At which pressure does the minimum direct gap of MgGe2PbN4 (Cm) reach 1.29 eV, within 0.01 eV? Calculations with PBEsol in Quantum ESPRESSO answer this. The geometries come from an earlier relaxation with PBE. Calculations are available only at the following settings: 0, 2, 4 and 8 GPa.

We start at 0 GPa and obtain 1.39 eV. Starting at an extreme setting gave a value above the target. The remaining candidates therefore all lie on one side, and 4 GPa is tried next. The result is 1.33 eV. The last two runs, joined by a straight line, point to about 6.7 GPa. The run at 8 GPa, the nearest setting, gives 1.29 eV. This lies within the tolerance of the target, so the search ends after three runs.